Searching among crystals of space group P6/mmm for a given volume per atom

Worked exercise: from a list of 9 crystals of space group P6/mmm, identify one with a volume per atom of 34.164 Å³, give or take 1.000 Å³. The calculations use PBE in the unnamed plane-wave code and are done one by one.

The table lists the candidates together with their mean atomic masses, which are already known.

| candidate | mean atomic mass (u) |
|---|---|
| MnWB4 | 47.00 |
| Zn2SiN3 | 33.48 |
| Au2Br | 157.95 |
| ZnCd3Te2 | 109.63 |
| B5P | 14.17 |
| CuSn3 | 104.92 |
| Ge2F | 54.75 |
| Ti2In | 70.18 |
| Sc3Hf2N | 84.31 |

Among crystals of space group P6/mmm, a higher mean atomic mass has mostly gone with a larger volume per atom in earlier results, and this guides which candidate to try. We begin with CuSn3, and its volume per atom is found to be 29.238 Å³. Too low, so a higher mean atomic mass is wanted. We take ZnCd3Te2 (109.63 u), which yields 34.371 Å³. With this result we have found the crystal sought, and the search ends.